Our aim is a crystal with a basal-plane lattice thermal conductivity at 300 K of 23 W/(m K), within 1 W/(m K), among 10 crystals of space group P3m1. We calculate candidates one after the other with PET-OMat-S in UPET. Below, we list the mean atomic mass of each candidate, available before the search.

| candidate | mean atomic mass (u) |
|---|---|
| ZnCd5Se6 | 91.77 |
| BeCdSeS | 58.11 |
| In6SbP5 | 80.46 |
| Mg2ZnCdO4 | 36.30 |
| GaInP2 | 61.62 |
| SiGe2Pb3 | 132.49 |
| GaAl3As4 | 56.29 |
| AlGaSbP | 62.36 |
| ZnCd3S4 | 66.36 |
| ZnCd5Te6 | 116.09 |

The search relies on earlier results for crystals of space group P3m1, in which a higher mean atomic mass mostly comes with a lower basal-plane lattice thermal conductivity at 300 K. We start with In6SbP5, which gives 10 W/(m K). To bring the value up, we take GaAl3As4, a crystal with a lower mean atomic mass of 56.29 u. The result is 41 W/(m K). A linear estimate from the last two results suggests a mean atomic mass of roughly 70.32 u. The closest remaining candidate is ZnCd3S4, with 66.36 u, whose calculation yielded 8 W/(m K). The linear estimate through the last two points is a mean atomic mass of 61.78 u. The nearest candidate still open is GaInP2, with 61.62 u. The result is 41 W/(m K). We are above the target and move to a higher mean atomic mass: AlGaSbP, at 62.36 u, yields 23 W/(m K). The result identifies this crystal as the one sought, which completes the search.